The question considered is which of 13 crystals that contain oxygen reaches a band gap of 1.81 eV, with a tolerance of 0.10 eV. The band gap is computed candidate by candidate, with PBE in SIESTA.

The formation energy of each candidate is known from earlier calculations and is listed below.

<table>
<tr><th>candidate</th><th>formation energy (eV/atom)</th></tr>
<tr><td>Bi2Sb2PClO4 (Cm)</td><td>−0.87</td></tr>
<tr><td>CdCuSnO3 (Pmm2)</td><td>−0.86</td></tr>
<tr><td>Al2Ga2SiO8 (C2/m)</td><td>−2.43</td></tr>
<tr><td>ZrSiGe2O8 (Immm)</td><td>−2.10</td></tr>
<tr><td>ZnSnO3 (C2/m)</td><td>−1.49</td></tr>
<tr><td>Na2CO3 (C2/m)</td><td>−1.78</td></tr>
<tr><td>LuAlGa2O6 (Cm)</td><td>−2.52</td></tr>
<tr><td>BaCaHfTiO6 (F-43m)</td><td>−3.27</td></tr>
<tr><td>SiSn6O8 (P6_3mc)</td><td>−1.56</td></tr>
<tr><td>Zr2HfSnO8 (Pmm2)</td><td>−2.94</td></tr>
<tr><td>ZnCdGe2O4 (Cm)</td><td>−1.13</td></tr>
<tr><td>La2AlRuO6 (P4/mmm)</td><td>−2.70</td></tr>
<tr><td>SiGe2PbO8 (P3)</td><td>−1.36</td></tr>
</table>

Among crystals that contain oxygen, a higher formation energy has mostly gone with a smaller band gap in earlier results, and the search uses this as a guide.

SiGe2PbO8 is taken first. Its band gap comes out as 1.61 eV. This result is too low. A crystal with a lower formation energy is therefore next. This is ZnSnO3, with a formation energy of −1.49 eV/atom. It gives 0.42 eV. Contrary to the tendency assumed, ZnSnO3 gives a result further from the target. Other factors besides the formation energy evidently play a part. Since the result is below target, Al2Ga2SiO8 is chosen for its lower formation energy of −2.43 eV/atom. It gives 3.06 eV. A linear estimate from the last two results places the target near a formation energy of −1.98 eV/atom. The closest remaining candidate is ZrSiGe2O8, at −2.10 eV/atom, which yields 1.84 eV. The search therefore ends with this crystal, having required four runs in total.